The question is at which pressure the volume per atom of Si2GeO6 (C222) reaches 13.9 Å³, within 0.1 Å³. Calculations with PET-OMat-S in UPET 0.3.1 are used to answer it. The accessible settings are limited to 0, 5, 10 and 20 GPa, and the answer is therefore confined to these values.

The first run, at 0 GPa, gave 14.9 Å³.

Given that pressure lowers the volume per atom, a value that is too high indicates on which side the next setting should lie. Accordingly, 10 GPa was chosen and gave 13.7 Å³.

Since the results at 0 GPa and 10 GPa bracket the target, 5 GPa was chosen next. The result was 14.3 Å³.

The target of 13.9 Å³ is bracketed by the results for 5 GPa and 10 GPa, which are neighbours among the available settings. Both miss the tolerance, so no setting is accepted. The result for 10 GPa is the closest, at 13.7 Å³. By linear interpolation the target would be reached at about 8.3 GPa.

The following table lists the runs in the order of their execution.

| pressure (GPa) | volume per atom (Å³) |
|---|---|
| 0 | 14.9 |
| 10 | 13.7 |
| 5 | 14.3 |